### Matching a set mean nearest-neighbour distance within a group of crystals that contain cobalt

Goal: a mean nearest-neighbour distance of 2.4956 Å ± 0.0100 Å among 11 crystals that contain cobalt. Candidates are calculated one by one (PET-MAD-S 1.6, UPET). Already available for all candidates is the mean atomic mass:

```
candidate    structure  mean atomic mass (u)
TaNbCo5Ru         Pmm2                    84
V2CoNiSi8          R3m                    37
TaAl10Co           R-3                    42
VCoO4             Cmmm                    29
Co3NiSi8          C2/m                    38
YGa5Co          P4/mmm                    71
HfCo2Si2        I4/mmm                    71
TaCo3       Cu3Au type                    89
TiCo3Ir3Mo       P-4m2                   112
CoTe2             Pnnm                   105
CoNi2PdSi4          Pm                    49
```

For crystals that contain cobalt, earlier results link a higher mean atomic mass mostly to a larger mean nearest-neighbour distance. The next candidate is picked accordingly.

The first candidate is TaAl10Co, with a mean nearest-neighbour distance of 2.6732 Å.

The result is too high. VCoO4, with the lower mean atomic mass of 29 u, follows and gives 1.8670 Å.

The last two results, joined by a straight line, point to a mean atomic mass near 39 u. Co3NiSi8, at 38 u, comes nearest and gives 2.2892 Å.

Result: none found. The results so far and the search rule place the wanted mean atomic mass between 38 u and 42 u, but no untried candidate lies in that range. Closest: TaAl10Co, with 2.6732 Å.